Screening crystals of space group Pa-3 by density

Among 10 crystals of space group Pa-3, we look for a density of 9.461 g/cm³, within 0.200 g/cm³. Calculations with HSE06 in the unnamed plane-wave code test the candidates one after another.

The table lists the known mean atomic mass of each candidate:

| candidate | mean atomic mass (u) |
|---|---|
| SnO2 | 50.24 |
| ZnO2 | 32.46 |
| PtSe2 | 117.67 |
| MoP2 | 52.63 |
| NbO2 | 41.63 |
| PtN2 | 74.36 |
| HgO2 | 77.53 |
| GeN2 | 33.55 |
| SiO2 | 20.03 |
| CdO2 | 48.14 |

For crystals of space group Pa-3, earlier results help. When the mean atomic mass is higher, the density is mostly higher as well. The choice follows this trend.

First up: MoP2, with a density of 4.865 g/cm³. The value is below the target. Next is PtSe2, with a higher mean atomic mass of 117.67 u. It gives 10.098 g/cm³. The value is above the target. Next is HgO2, with a lower mean atomic mass of 77.53 u. It gives 9.434 g/cm³. That is close enough to 9.461 g/cm³. The search ends after three runs.